# Finding the strain along [110] under uniaxial stress that gives RuO2 (rutile) a chosen mean nearest-neighbour distance

Problem: find the strain along [110] under uniaxial stress for which the calculated mean nearest-neighbour distance of RuO2 (rutile) lies within 0.0004 Å of 1.9694 Å. Method: SevenNet-0, in SevenNet 0.13.0. Only the following settings are available for runs: 0, +0.75, +1.5 and +2.25 %.

At 0 %, the starting point, the result is 1.9640 Å. Because stretching a crystal usually moves its atoms apart, a result that is too low points toward +0.75 %. Running at +0.75 %, we obtain 1.9665 Å. The linear estimate from the last two runs is about +1.62 %. The nearest setting we can use is +1.5 %, and it yields 1.9694 Å. The value falls within the tolerance, so no further runs are needed. In all, the search took three runs.

For reference, all runs are collected in the following table in the order they were made.

```
strain (%),mean nearest-neighbour distance (Å)
0,1.9640
0.75,1.9665
1.5,1.9694
```